**W3MoSe8 (P-6m2) and biaxial strain in the (0001) plane: a step-by-step search for a wanted band gap**

Here we search for the biaxial strain in the (0001) plane that brings the band gap of W3MoSe8 (P-6m2) to 0.884 eV, to within 0.007 eV. Each trial is a calculation with LDA in SIESTA. For these calculations we started from crystal structures that had been relaxed with PBE+D3(BJ). Only -3, -2, -1 and 0 % are available as settings for the runs, and any answer must be chosen from among them.

A first run at −2 % gives us 0.862 eV.

So far the result is too low. With only one point we do not know which way the setting should move, so a second run at −3 % follows, giving 0.897 eV. The target 0.884 eV lies between the results for −3 % and −2 %, which are neighbouring settings, yet neither result falls within the tolerance. The closer of the two is −3 %, with 0.897 eV. A straight line between the two results would reach the target at about −2.6 %.